The question here is which of 13 crystals that contain tin has a band gap of 0.7 eV, within 0.1 eV. The band gap is calculated with PW91 in GPAW, one candidate at a time. Here are the candidates with their mean atomic masses, which are known in advance:

```
candidate                  mean atomic mass (u)
Si2Sn (P3m1)                                 58
Cs2SnI6 (Fm-3m)                             127
ZrNiSn (half-Heusler)                        90
SnSe (rock salt)                             99
SnSiO4 (F-43m)                               35
SnPbO3 (cubic perovskite)                    75
HfTiSn2O6 (Amm2)                             56
Si2SnPb5 (P3m1)                             151
SrSnO3 (cubic perovskite)                    51
Si2Ge5Sn (P3m1)                              67
KScHfSnO6 (Pm)                               48
K4SnTe4 (P-43m)                              87
GeSn (wurtzite)                              96
```

The choice was guided by earlier results for crystals that contain tin, where those with a higher mean atomic mass mostly had a smaller band gap. Starting with ZrNiSn, the result was 0.5 eV. Too low, so the search moved to a lower mean atomic mass. The next candidate, K4SnTe4 with 87 u, gave 0.8 eV. Since that is close enough to 0.7 eV, this crystal is the one the search was meant to find, and the search ends after two runs.